For ZnHgSeS (Pmm2), which biaxial strain in the (001) plane gives a minimum direct gap of 1.108 eV, within 0.004 eV? I find out by running HSE06 calculations in VASP. Before these calculations, I relaxed the crystal structures with a different method, r2SCAN. For this exercise, runs are possible at -3, -1.5, 0, +1.5 and +3 % only.

At 0 %, the first result is 1.076 eV. Too low, but from one point I do not know which way to move. A second run at −1.5 % gives 1.050 eV. A straight line through the last two runs reaches the target at about +1.8 %. The nearest setting available is +1.5 %, and it gives 1.097 eV. The direction is right but the step was not large enough. I continue to +3 % and obtain 1.108 eV. Close enough: the search finishes here, after four runs in total.